We want the biaxial strain in the (001) plane at which GaAs (zinc blende) has a volume per atom of 23.427 Å³, give or take 0.050 Å³. To find it we run PBEsol calculations with Quantum ESPRESSO. What we have to work with is a fixed set of settings, namely 0, +1.5, +3 and +4.5 %.

We start at 0 %, which gives 22.682 Å³. The value so far is too low, and since stretching a crystal usually gives it more volume, the next setting to try is +1.5 %, which gives 23.053 Å³.

A straight line through the last two runs reaches the target at about +3.0 %. The nearest setting we can use is +3 %, and it gives 23.419 Å³. At +3 % the result is 23.419 Å³, close enough to 23.427 Å³, and the search ends after three runs.